Among 15 crystals of two elements, a crystal with a longitudinal speed of sound of 4.600 km/s, within 0.200 km/s, was sought. Candidates were calculated one after another using PBEsol in the unnamed code. The candidates and their known mean atomic mass were as follows.

```
candidate    structure  mean atomic mass (u)
Ge7Pb             Pmm2                  89.5
V3Mo5            Im-3m                  79.1
Ta8Pt           I4/mmm                 182.5
VB           rock salt                  30.9
YCd3             Fm-3m                 106.5
Nb3W5              R32                 149.7
Y2O3             P-3m1                  45.2
Si5Sn7              C2                  80.9
Co2Mo      cubic Laves                  71.3
NbB2            P6/mmm                  38.2
Pt3Re           I4/mmm                 192.9
RbIn             Fd-3m                 100.1
IrSb3             Im-3                 139.4
Ta2Ni           I4/mcm                 140.2
Gd2C              R-3m                 108.8
```

Candidates were picked using a trend seen in earlier results for crystals of two elements, where those with a higher mean atomic mass mostly showed a lower longitudinal speed of sound. For the first candidate, RbIn, the calculated longitudinal speed of sound was 2.344 km/s. Since the last result fell short of the target, NbB2 was tried next, as its mean atomic mass of 38.2 u was lower. It gave 9.236 km/s. A straight line through the last two results gave about 79.8 u for the mean atomic mass at the target. The candidate left closest to this was V3Mo5, at 79.1 u, and it gave 6.462 km/s. To bring the value down toward the target, Ge7Pb was taken next for its higher mean atomic mass of 89.5 u. The result was 4.215 km/s. A straight line through the last two results put the target at a mean atomic mass of about 87.7 u. Of the remaining candidates, Si5Sn7 came nearest, with 80.9 u, and it gave 4.625 km/s. Its result lay close enough to the target of 4.600 km/s, so this was the crystal that was looked for.